Calculations with SevenNet-0 in SevenNet are used to determine the thickness of a film with (11-20) faces at which BeTe (wurtzite) has a mean nearest-neighbour distance of 2.3885 Å, to within 0.0030 Å. It should be kept in mind that the calculations were restricted to 4, 8, 12 and 16 Å.

At 16 Å, the initial run returns 2.4219 Å.

With the extreme setting already giving too high a value, the search can only proceed in one direction. The next run therefore uses 8 Å, and the value it gives is 2.3875 Å.

This result, 2.3875 Å at 8 Å, is within the tolerance, so 8 Å is the answer.